For Ba2TiVO6 (P4/mmm), which strain along [001] under uniaxial stress brings the density to 6.375 g/cm³, within 0.006 g/cm³? We calculate it with PBEsol, using VASP. Only 0, +1, +2 and +3 % are possible settings for a run here.

Starting from 0 %, we obtain 6.387 g/cm³. So far the result is too high. The physics helps here: stretching a crystal usually lowers its density. Following that, we run +2 % and obtain 6.328 g/cm³. With the target between 0 % and +2 %, we pick +1 % in the middle range and get 6.359 g/cm³. Between 0 % and +1 %, which are neighbours, the result passes through 6.375 g/cm³. Still, neither run is within the tolerance. We report 0 % as the closest, at 6.387 g/cm³. A straight line between the two points gives about +0.4 % for the target.

Laid out in one table, in the order they were done, the runs look like this:

| strain (%) | density (g/cm³) |
|---|---|
| 0 | 6.387 |
| 2 | 6.328 |
| 1 | 6.359 |